The aim is the biaxial strain in the (001) plane at which Nb4AsP3 (Pmm2) has a density of 6.986 g/cm³, to within 0.010 g/cm³. Calculations use r2SCAN in GPAW. The available settings are -2, -1, 0, +1 and +2 %. No other setting can be run.

First, 0 %: the run gives 6.844 g/cm³.

It is known that stretching a crystal usually lowers its density. Because the current value is too low, the next run used -1 % and obtained 6.919 g/cm³.

Drawing a straight line through the last two results puts the target near -1.9 %. The run at -2 %, the nearest setting, gives 6.992 g/cm³.

That result is within the tolerance, and the search stops after three runs.